The goal is the biaxial strain in the (010) plane at which Au4Pd (C2/m) has a volume per atom of 16.77 Å³, to within 0.02 Å³. Each run uses PBEsol in Quantum ESPRESSO 7.5. Calculations can be done for -3, -1.5, 0, +1.5 and +3 % and for no other setting.

The first setting tried is 0 %. It yields 16.45 Å³.

The value so far is too low. Since stretching a crystal usually gives it more volume, the next setting is +3 %. It gives 16.76 Å³.

That is within the tolerance, so no further run is needed. Total: two runs.